Using PBEsol in VASP, I looked for the biaxial strain in the (010) plane at which the density of GaInN2 (Cm) equals 6.79 g/cm³ to within 0.01 g/cm³. I could only run the calculations at -2.25, -1.5, -0.75 and 0 %, so the answer has to come from those settings.

I started at -0.75 % and got 6.68 g/cm³. So far the value was too low. It is well established that stretching a crystal usually lowers its density, so the next setting to try was -1.5 %, and it gave 6.74 g/cm³.

Fitting a straight line to the last two runs points to about -2.12 %. The nearest setting, -2.25 %, gives 6.79 g/cm³. Since this is within the tolerance, there was no need for another run.